For ZnSiP2 (I-42d), the thickness of a film with (110) faces is to be found at which the mean nearest-neighbour distance equals 2.277 Å within 0.002 Å. To this end, a series of calculations is performed in VASP with PBE. Runs were possible at 5.7, 9.6, 13.4 and 17.2 Å only, and the discussion below is confined to these settings.

The search begins at 9.6 Å, where the result is 2.264 Å. The value lies below the target. To establish the direction of the dependence, the calculation is repeated at 13.4 Å, where the result is 2.272 Å. Since the direction was correct but the step too small, the search proceeds further, to 17.2 Å, where the value is 2.277 Å. The deviation from the target is within the tolerance. The search is accordingly complete after three runs.

The table that follows records each run in turn, from the first to the last.

```
thickness (Å)  mean nearest-neighbour distance (Å)
9.6                                          2.264
13.4                                         2.272
17.2                                         2.277
```